Which of 15 crystals that contain zinc has a band gap of 0.78 eV, within 0.08 eV? We calculate the band gap for one candidate at a time with PBEsol+D3(BJ) in GPAW. Before these calculations, all structures were relaxed with PBE.

We already know the mean atomic mass of each candidate, collected in the table below.

```
candidate   structure  mean atomic mass (u)
Ba2ZnS3           P-6                 72.70
ZnAu        NiAs type                131.18
ZnHgS2           P3m1                 82.52
Mg3ZnO4         Pm-3m                 25.29
ZnCdSeS          P3m1                 72.21
Zn6AgAu          R-3m                 87.14
Zn2Cd2TeS3       Pmm2                 72.42
ZnCuPb2O6          R3                 63.93
Ba2ZnB6O12        R-3                 28.42
ZnSnO3            R32                 46.42
HgZnTe2          P3m1                130.29
MgZn2CdS4          Pm                 49.46
ZnHg2SeS2        P3m1                101.61
ZnCdO2          P-4m2                 52.45
MgZn7O8            Pm                 38.12
```

Looking at earlier results for crystals that contain zinc, a higher mean atomic mass usually comes with a smaller band gap. The search makes use of this.

1. First up is Zn2Cd2TeS3, which gives 0.29 eV.
2. With the result below the target, we try ZnCuPb2O6, whose mean atomic mass of 63.93 u is lower. Its result is 0.00 eV.
3. Against the rule of thumb, the result for ZnCuPb2O6 moved away from the target, so the mean atomic mass is clearly not all that counts. The search continues. Since the result is below the target, the next candidate should have a lower mean atomic mass. We pick ZnSnO3 (46.42 u), which gives 0.82 eV.

This is the crystal we were looking for, so the search stops here.